Here is the question. Which of these 8 sheets that contain vanadium has a net spin moment per atom of 0.11 μB, within 0.01 μB? We calculate the net spin moment per atom one candidate at a time, with rVV10 in the unnamed code.

From earlier calculations, we already know the density of states near the Fermi level of each candidate. Here they are.

```
candidate,form,DOS within 0.2 eV of the Fermi level (states/eV per atom)
TiVP2Te6,single layer,0.62
VPtSnS6,2 layers,0.32
VMoO5,2 layers,0.10
VCr2Te4Se2,2 layers,0.54
VCrP2Se8,single layer,0.39
ZrHfV2Se8,single layer,0.48
VNi3Te8,single layer,0.62
VSnS4,2 layers,0.38
```

We can lean on earlier results for sheets that contain vanadium. In those, the net spin moment per atom is mostly larger where the density of states near the Fermi level is higher. So we pick candidates with that in mind.

The search begins with VCr2Te4Se2. Its net spin moment per atom is 0.63 μB. Too high. We move to VPtSnS6, whose density of states near the Fermi level is lower at 0.32 states/eV per atom. That gives 0.11 μB. That result falls inside the tolerance. The search ends here with this crystal, after two runs.